This search varies the share of Mn replaced by Fe for MnCoP (P-62m). The target formation energy is -0.6910 eV/atom, within 0.0020 eV/atom. Each run is a calculation with PBEsol in VASP. Calculations can be done at 0, 33.3, 66.7 and 100 % and at no other setting.

First run at 33.3 %. Result: -0.6792 eV/atom. The result lies above the target. A second run at 0 % is needed to find the direction. It gives -0.6901 eV/atom. This lies within the tolerance. The search is complete after two runs.